Locating a chosen formation energy among crystals of space group I-4

The goal is a crystal with a formation energy of -2.6229 eV/atom, within 0.0900 eV/atom. The candidates are 11 crystals of space group I-4. We compute them one after another with MACE-MPA-0 in MACE 0.3.16. The following table lists the volume per atom of every candidate from earlier calculations.

```
candidate   volume per atom (Å³)
HfSi5N8                    10.66
ZrSi2GeO8                   9.89
SrCaHfSnO6                 13.41
MgZnCd2Se4                 27.67
Zn2AlPN4                   10.68
HfZnCu2Se4                 23.68
SrCaGaSbO6                 12.35
Mg4SiGeO8                  12.15
LuTaSi2O8                   9.99
TiAlAgTe4                  33.97
ZrNbSi2O8                   9.97
```

Among crystals of space group I-4, those with a larger volume per atom mostly have a higher formation energy, according to earlier results. The search uses this trend.

HfSi5N8 is calculated first. The result is -1.0267 eV/atom.

The value lies above the target, so we move to a smaller volume per atom. ZrSi2GeO8 has 9.89 Å³ and gives -2.5757 eV/atom.

ZrSi2GeO8 gives -2.5757 eV/atom. This satisfies the target of -2.6229 eV/atom.